The aim is to determine at which share of As replaced by P the band gap of AlInAs2 (Cm) reaches 1.39 eV, within 0.04 eV. This is addressed with calculations at the G0W0@PBE level in VASP 6.6.1. All calculations used structures that had previously been relaxed with r2SCAN. Calculations are available only at 0, 16.7, 50, 83.3 and 100 %.

The search begins at 50 %, where the result is 1.77 eV.

The value is higher than the target. To establish which way to proceed, a second calculation is performed at 83.3 %, which yields 2.18 eV.

A linear estimate from the last two runs places the target at about 19 %. The run is made at 16.7 %, the nearest available setting, and gives 1.36 eV.

This result, 1.36 eV at 16.7 %, lies within the tolerance, and the search is concluded after three runs.

For reference, all runs are collected in the table below in chronological order.

```
share replaced (%),band gap (eV)
50,1.77
83.3,2.18
16.7,1.36
```